We asked at which pressure the change in volume per atom of Se2C (rutile) reaches −24.7 %, to within 0.7 %, and answered this with SCAN+rVV10 calculations in VASP. Runs could be performed only at 1.5, 3, 4.5 and 6 GPa.

At 3 GPa, the first calculation yields −20.8 %. This is too high, and a single run does not show in which direction to move, so a second run was made at 6 GPa. It gives −28.4 %. A straight line through the last two runs reaches the target at about 4.5 GPa. The nearest available setting is 4.5 GPa, which gives −25.0 %. This is within the tolerance of the target, and the search ends here.